# The pressure at which ZnPb2N2 (I4/mmm) attains a given density

Calculations with LDA in SIESTA serve to find the pressure at which the density of ZnPb2N2 (I4/mmm) equals 10.936 g/cm³ within 0.060 g/cm³. Calculations are available only at 0, 2.5, 5 and 10 GPa.

The initial run at 0 GPa yields 9.768 g/cm³. Since pressure raises the density and the present value is too low, 5 GPa is the natural next setting. It yields 10.390 g/cm³. A straight line through the last two runs reaches the target at about 9.4 GPa. The nearest available setting, 10 GPa, gives 10.896 g/cm³. This is close enough to the target, and three runs suffice.